## Tuning the volume per atom of WN (WC type) by strain along [0001] under uniaxial stress

At which strain along [0001] under uniaxial stress does the volume per atom of WN (WC type) reach 10.158 Å³, within 0.009 Å³? This is answered here by calculations with PBEsol in VASP 6.6.1. For reference, the available settings are 0, +1.5, +3 and +4.5 %, and no others.

At 0 %, the first calculation yields 10.102 Å³. The current value is too low. From physics, stretching a crystal usually gives it more volume, so the search steps to +3 %. This gives 10.217 Å³.

From the last two runs, a linear estimate gives roughly +1.5 %. The next run is at +1.5 %, the nearest available setting, with a result of 10.152 Å³. The result meets the target within the tolerance, which ends the search after three runs.